**Finding the biaxial strain in the (0001) plane that gives C (R-3m) the wanted mean nearest-neighbour distance**

Task: find the biaxial strain in the (0001) plane at which the mean nearest-neighbour distance of C (R-3m) reaches 1.4192 Å, within 0.0020 Å. We answer this with rev-vdW-DF2 calculations in Quantum ESPRESSO. You can run the calculation at -0.75, 0, +0.75 and +1.5 %, but at no other setting.

The first run is at 0 %. It gives 1.4232 Å. With −0.75 % we get 1.4125 Å. We chose this setting because the last value was too high and stretching a crystal usually moves its atoms apart. The target 1.4192 Å lies between the results for −0.75 % and 0 %. These two settings are neighbours. Neither result is within the tolerance. The closest is 0 %, with 1.4232 Å. A straight line between the two results reaches the target at about −0.28 %.